This example asks at which share of Pb replaced by Sn the mean nearest-neighbour distance of PbSe (rock salt) equals 3.028 Å, to within 0.004 Å. We answer it by calculations in the unnamed code with r2SCAN. Calculations are available only at the following settings: 0, 25, 50, 75 and 100 %.

The first run, at 100 %, gives 3.005 Å.

Since the first run already sat at one end of the range of settings and its value was too low, the remaining candidates all lie on one side of it. Of these, 50 % comes next, and it gives 3.050 Å.

A straight line through the last two runs reaches the target at about 74 %. The nearest available setting is 75 %, which gives 3.028 Å.

The search therefore ends after three runs, since the result is within the tolerance.